At which strain along [111] under uniaxial stress does the band gap of SiC (zinc blende) reach 1.189 eV, within 0.008 eV? To answer this, we ran PBEsol calculations in GPAW 26.7.0. We only have calculations at 0, +1.5, +3 and +4.5 %, so those are the settings to choose from.

Starting at 0 %, we get 1.240 eV. An extreme setting was tried first. The value there is too high. Only one direction is left open. Setting +1.5 % is run next. It yields 1.191 eV. That is within the tolerance, so the search stops here.